# Searching crystals of space group F-43m for a wanted band gap

We look among 12 crystals of space group F-43m for one with a band gap of 4.6 eV, within 0.1 eV. Each candidate is calculated separately with r2SCAN in VASP. The crystal structures had been relaxed with PBEsol before these calculations.

The table lists the mean atomic mass of the candidates, which is known in advance.

```
candidate   mean atomic mass (u)
KLaHfSnO6                  57.12
NiCuIrRu                  103.88
ZrHfMo4                   108.92
MgSc4ZnSe8                 64.38
CaTaSbO6                   48.75
BaNaZrBiO6                 55.65
TiSiO4                     23.32
CaMgCr4O8                  28.60
SrFePbBiO6                 65.56
BaLaMg4                    62.24
BaSrNiSbO6                 50.14
CsNaGeBr6                  78.66
```

Earlier results for crystals of space group F-43m show that those with a higher mean atomic mass mostly have a smaller band gap. We use this to decide which candidate to try next.

We start with CaTaSbO6 and obtain 3.7 eV.

As the value falls short of the target, the next candidate is chosen with a lower mean atomic mass. This is CaMgCr4O8 (28.60 u), which yields 2.1 eV.

The result for CaMgCr4O8 moved away from the target, against the rule of thumb. So the mean atomic mass is not all that counts, and we continue the search. As the value falls short of the target, the next candidate is chosen with a lower mean atomic mass. This is TiSiO4 (23.32 u), which yields 4.6 eV.

We have found the crystal we were looking for, after three runs.